# Screening crystals that contain thallium for a chosen mean nearest-neighbour distance

Among 11 crystals that contain thallium, we look for a mean nearest-neighbour distance of 1.97 Å within 0.05 Å. Candidates are run one after another, with PBEsol in VASP.

Each candidate's mean atomic mass is given here:

| candidate | structure | mean atomic mass (u) |
|---|---|---|
| KTlPb2I6 | C2/m | 141.9 |
| AlTlAsP | R3m | 84.3 |
| InTlP2 | P4/mmm | 95.3 |
| TlCuTe2 | I-42d | 130.8 |
| ScTlCu2O4 | P-6m2 | 55.1 |
| TlAu3IN | P3m1 | 156.0 |
| Ga3InTl2P6 | P-4m2 | 76.5 |
| NaTlCl3 | Fm-3m | 66.7 |
| Na2TlAgO2 | I4mm | 65.0 |
| AlInTl2Se4 | I-42m | 108.3 |
| Tl3I2Br | P4/mmm | 157.8 |

Earlier results show a trend for crystals that contain thallium. A higher mean atomic mass usually comes with a larger mean nearest-neighbour distance. We choose candidates with this in mind.

We start with InTlP2, which gives 2.66 Å.

Too high. Next is ScTlCu2O4, whose mean atomic mass is lower, at 55.1 u. The result is 1.91 Å.

A straight line through the last two results puts the target at a mean atomic mass of about 58.3 u. Of the remaining crystals, Na2TlAgO2 comes nearest (65.0 u). It gives 2.15 Å.

Summary: no hit. Expected mean atomic mass: between 55.1 u and 65.0 u, based on the results and the search rule. Untried candidates in that range: none. Closest result: ScTlCu2O4, with 1.91 Å.